The aim is to find the biaxial strain in the (10-10) plane that gives Cr2AlC (P6_3/mmc) an in-plane stress of -6.69 GPa, to within 1.00 GPa. Runs with vdW-DF-cx in VASP settle the question. Runs are available only at the following settings: -2, -1, +1 and +2 %.

The first calculation is done at -1 % and comes out at -4.57 GPa.

At this point the value is too high. We know that more stretching needs more tensile stress. Following that, the next choice is -2 %, and the result is -9.48 GPa. Between -2 % and -1 % there is no available setting, and neither of them comes within the tolerance of the target. The target, -6.69 GPa, still lies between their two results. The closer of the pair is -1 %, at -4.57 GPa, and a straight-line estimate places the target at about -1.4 %.